I want to find, among 13 crystals that contain aluminium, one with a minimum direct gap of 4.363 eV, within 0.200 eV. I compute the candidates one after another with PBE in SIESTA 5.4.2. The crystal structures were relaxed beforehand with PBEsol. Known beforehand is the mean atomic mass of each candidate, as listed here:

```
candidate,structure,mean atomic mass (u)
Al2O3,R-3,20.39
AlN,wurtzite,20.49
AlGa7Sb2P6,Pm,59.03
NbAlO4,P-4m2,30.65
AlB5N6,R3,13.76
AlBiO3,R32,56.79
Al4SbAs3,R3m,56.81
ZrAl2PbO6,P4/mmm,44.84
Al2BAsP2,Imm2,33.61
Na3AlP2,Ibam,26.32
Sc5Al2N7,C2/m,26.91
YAl2GaO6,R3,30.86
Y2ScAlN4,R3m,38.22
```

I guide the choice by a trend seen in earlier results for crystals that contain aluminium: those with a higher mean atomic mass mostly have a smaller minimum direct gap.

1. The first candidate is AlGa7Sb2P6, which gives 0.155 eV.
2. The value is below the target. I move to Sc5Al2N7, whose mean atomic mass is lower (26.91 u), and obtain 1.292 eV.
3. The last value is too low. I continue with AlB5N6, whose mean atomic mass of 13.76 u is lower, and get 5.718 eV.
4. I estimate with a straight line through the last two results that the target lies at a mean atomic mass of about 17.79 u. The nearest remaining candidate, Al2O3 (20.39 u), gives 5.926 eV.
5. With Al2O3, the value moved away from the target. This shows that the mean atomic mass is not the only thing that counts. I continue. Since the result exceeds the target, I choose Na3AlP2, with a higher mean atomic mass of 26.32 u. It yields 1.679 eV.
6. Drawing a straight line through the last two results gives a mean atomic mass of about 22.57 u for the target. Of those left, AlN is closest, at 20.49 u. The result is 4.352 eV.

With this crystal the target is met, and I end the search after six runs.